## Target Debye temperature of BaMg2Bi2 (P-3m1): search over share of Bi replaced by As

Calculations with PBEsol in VASP 6.6.1 were used to determine the share of Bi replaced by As at which the Debye temperature of BaMg2Bi2 (P-3m1) reaches 216 K, within 6 K. No settings other than 0, 25, 50, 75 and 100 % were considered in the calculations.

The value obtained in the first run, at 75 %, is 275 K.

This is too high, and the direction cannot be told from one run, so a second run is made at 25 %, giving 218 K. The target 216 K is thereby reached within the tolerance, and no further runs were made.